The target is a density of states near the Fermi level of 1.874 states/eV per atom for Pr2O3 (P-3m1), within 0.008 states/eV per atom. The setting to vary is biaxial strain in the (10-10) plane. Each run uses PBE in VASP 6.6.1. The settings at which a calculation may be performed are restricted to -2, -1, 0, +1 and +2 %.

The first run is at 0 %. It gives 1.853 states/eV per atom. The value is below the target. The direction is not yet known. A second run at −2 % gives 1.784 states/eV per atom. A linear estimate from the last two runs points to about +0.6 %. The run at +1 % is the nearest possible. Its value is 1.893 states/eV per atom. The available settings cannot reach 1.874 states/eV per atom. The target lies between the results of the neighbours 0 % and +1 %. Each result is outside the tolerance. The nearer one belongs to +1 %: 1.893 states/eV per atom. On a straight line, the target would be reached at about +0.5 %.